Our task is to find the biaxial strain in the (0001) plane at which GaIn3Se3S (P3m1) has a mean nearest-neighbour distance of 2.570 Å, within 0.003 Å. We shall do this by running PBE+D3(BJ) calculations in the unnamed plane-wave code. Only the following settings are available for the runs: -3, -1.5, 0, +1.5 and +3 %.

At 0 %, the first run comes out at 2.585 Å.

At the moment the value is too high. It helps to recall that stretching a crystal usually moves its atoms apart. Following this, we choose -3 %, and the result is 2.558 Å.

Using a linear estimate based on the last two runs, the target should lie at about -1.7 %. We try -1.5 %, the nearest available setting, which gives 2.571 Å.

This is near enough to 2.570 Å, so we stop after three runs.